# Searching among crystals of three elements for a wanted maximum zone-centre phonon frequency without LO shift

The task is to find, among 10 crystals of three elements, a crystal with a maximum zone-centre phonon frequency without LO shift of 609.14 cm⁻¹, give or take 20.00 cm⁻¹. Calculations with PBE, carried out in the unnamed code, are made for one candidate after another. Before the search begins, it helps to recall the volume per atom of each candidate, which earlier calculations have already provided. These values are given in the following table.

| candidate | structure | volume per atom (Å³) |
|---|---|---|
| ZrSiTe | P4/nmm | 22.91 |
| ZrHfO4 | C2/m | 14.45 |
| YTiSi | P4/nmm | 20.61 |
| AlIn5N6 | Pmm2 | 15.04 |
| WSO6 | P4/mmm | 12.41 |
| Sc4GaN5 | C2/m | 11.18 |
| KGaF4 | I-4m2 | 17.34 |
| CsCu2Cl3 | Cmcm | 28.61 |
| ZnIn2Ag | Heusler | 22.00 |
| Ga3Sb2P | Imm2 | 26.62 |

For crystals of three elements, earlier results suggest that the volume per atom and the maximum zone-centre phonon frequency without LO shift tend to move in opposite directions: a larger volume per atom mostly comes with a lower maximum zone-centre phonon frequency without LO shift. This guides the choice of candidates.

For the first candidate, CsCu2Cl3, the maximum zone-centre phonon frequency without LO shift is found to be 272.08 cm⁻¹.

That result is too low, so a crystal with a smaller volume per atom comes next: YTiSi, whose volume per atom is 20.61 Å³. It gives 291.74 cm⁻¹.

Being below the target, the result points toward a smaller volume per atom, so we calculate WSO6 (12.41 Å³) and find 795.16 cm⁻¹.

From the last two points, a straight line reaches the target at a volume per atom of about 15.44 Å³. We therefore calculate AlIn5N6, whose volume per atom of 15.04 Å³ is closest, and obtain 640.18 cm⁻¹.

Since the value lies above the target, we turn to a crystal with a larger volume per atom, namely KGaF4 with 17.34 Å³, and obtain 589.54 cm⁻¹.

This is within the tolerance around the target of 609.14 cm⁻¹, so the crystal sought has been found.